Which pressure brings the lattice parameter c of ZrHf7C8 (C2/m) to 9.1301 Å, within 0.0060 Å? Calculations with LDA, done in SIESTA, settle this. Only the settings 0, 2.5, 5 and 10 GPa can be computed.

At 0 GPa, the first run gives 9.1707 Å. The value so far is too high. Since pressure usually shortens the lattice parameters, the next setting is 2.5 GPa. It gives 9.1419 Å.

The last step went the right way, but not far enough. The next run is at 5 GPa. It gives 9.1138 Å. Between 2.5 GPa and 5 GPa there is no further setting. The target 9.1301 Å lies between their results. Neither is within the tolerance. We report 2.5 GPa as the closest, with 9.1419 Å. A straight line through the two results gives about 3.5 GPa.